I ask at which biaxial strain in the (110) plane the in-plane stress of SrCu2O2 (I4_1/amd) reaches 2.5 GPa, within 0.3 GPa, and answer it with PET-OMat-S calculations in UPET 0.3.1. Calculations can be done at -2, -1, +1 and +2 % and at no other settings.

A first calculation at −1 % yields −1.4 GPa.

With the value too low at this point, I use the fact that more stretching needs more tensile stress. Accordingly I run +1 % next, which gives 1.3 GPa.

From the last two runs, a straight line points to about +1.9 %. At +2 %, the nearest available setting, the result is 2.5 GPa.

This is within the tolerance, so I stop here.